# A target elastic constant C12 among crystals that contain lutetium

We have 13 crystals that contain lutetium and want the one whose elastic constant C12 is 28.34 GPa, within 5.00 GPa. Each candidate gets its own MACE-MPA-0 calculation in MACE 0.3.16, one after another. To start with, this is the formation energy of each candidate from earlier calculations:

| candidate | formation energy (eV/atom) |
|---|---|
| LuY3Zr4Hf8 (P-6m2) | 0.0813 |
| Li2LuMg (Heusler) | 0.0725 |
| Lu2Sn2O7 (Fd-3m) | -2.7572 |
| CeLuO3 (P3m1) | -3.5775 |
| LuCo2SiGe (I4mm) | -0.6942 |
| La2Lu2Y2O9 (P3m1) | -3.6210 |
| NaLu2CuO4 (I-4m2) | -2.7089 |
| Lu2YSc3O9 (P3m1) | -3.6329 |
| LuScAlInO6 (R3) | -3.0353 |
| LuTiN2 (P4/mmm) | -1.7272 |
| LuSc3O6 (R3) | -3.7077 |
| LiLu4AlTe8 (F-43m) | -1.1507 |
| LuHf2TaO8 (I-4) | -3.5430 |

Among earlier results for crystals that contain lutetium, those with a higher formation energy mostly have a lower elastic constant C12, so that is what guides the choice here. The first calculation is for CeLuO3, and the result is 140.67 GPa. The result is too high, so a crystal with a higher formation energy comes next: Li2LuMg, with a formation energy of 0.0725 eV/atom. It gives 25.65 GPa. So this is the crystal we were looking for.